## Screening single layers for a target effective hole mass

Using PBE+D3(BJ) in VASP 6.6.1, we calculate the effective hole mass of 13 single layers one by one until we find an effective hole mass of 0.8 mₑ within 0.1 mₑ. The table below lists the band gap for each candidate, taken from earlier calculations.

```
candidate    band gap (eV)
Zr3Se2S4             0.703
Sn5Se7S3             0.806
MgZnBr4              3.503
CuI                  2.082
Hf2SeS3              0.831
GaIn3Te2Se2          1.247
Ta2Se5               0.775
BiTeCl               1.846
WMoSe3S              1.532
MgH2O2               3.272
SbI3                 2.183
Ti2CO2               1.108
SI2O6                2.126
```

Among single layers, a larger band gap has so far mostly gone with a larger effective hole mass. This guides the choice of the next candidate.

Starting with CuI, we find an effective hole mass of 0.5 mₑ. With the value too low, the next choice is SbI3, which has a larger band gap of 2.183 eV and gives 1.3 mₑ. The value exceeds the target. Next is SI2O6, with a smaller band gap, namely 2.126 eV. The calculation gives 0.8 mₑ. That makes it the crystal we set out to find.